# Finding the strain along [001] under uniaxial stress that gives Zr3CN2 (Immm) a chosen transverse strain

For Zr3CN2 (Immm), the question is which strain along [001] under uniaxial stress brings the transverse strain to 0.3 % within 0.1 %. Calculations with PBEsol in GPAW 26.7.0 were used to find out. Only a fixed set of settings was available for the calculations, namely -2, -1, +1 and +2 %, so the answer has to be one of these.

The search began with a run at +1 %, giving -0.2 %. It is known that a crystal that is stretched in one direction usually shrinks across it. As the result up to this point was too low, this pointed towards -1 %, which gave 0.2 %. Since this is within the tolerance, the search stopped at this point, having taken two runs.